Find which of 12 crystals that contain tellurium has a mean nearest-neighbour distance within 0.0200 Å of 2.6609 Å. Each candidate is calculated in turn, using PBEsol in SIESTA. Each candidate's mean atomic mass is already available and is listed here.

```
candidate    structure  mean atomic mass (u)
ZnTe         rock salt                 96.49
Cd8TeSe7          P3m1                 98.73
GaInTe2         P4/mmm                109.94
Ba2GeTeSe2S         Pm                 94.98
GeTe         rock salt                100.11
CdPb2TeSe2        Immm                135.39
NbInTe4           Imma                119.69
CdSnTe2         P4/mmm                121.58
Sr2TaAlTe6        C2/m                114.88
HgPb3Te4           R3m                166.57
BiSbTe3           Immm                142.71
Zn5CdTeSeS4         Cm                 64.51
```

Earlier results suggest that, for crystals that contain tellurium, a higher mean atomic mass usually comes with a larger mean nearest-neighbour distance, so we choose accordingly.

First, Zn5CdTeSeS4: 2.3912 Å. Too low. We therefore take Cd8TeSe7, whose mean atomic mass is higher (98.73 u), and obtain 2.6624 Å. This is the crystal we were looking for, so the search ends here.